### ZnSe (zinc blende): determination of the strain along [001] under uniaxial stress that yields a specified uniaxial stress

The target is a uniaxial stress of 0.943 GPa ± 0.100 GPa for ZnSe (zinc blende). The strain along [001] under uniaxial stress is varied, and each setting is evaluated with PET-OMat-S in UPET 0.3.1. Runs can be carried out at -2, -1, +1 and +2 % and at no other settings.

Starting at +1 % gave 0.492 GPa. It is known that more stretching needs more tensile stress. Because the current value is too low, +2 % was chosen next, and it yielded 1.008 GPa.

The target of 0.943 GPa is thereby met within the tolerance, and the search was stopped. If exactly 0.943 GPa is required, interpolation between the runs gives a setting of about +1.87 %.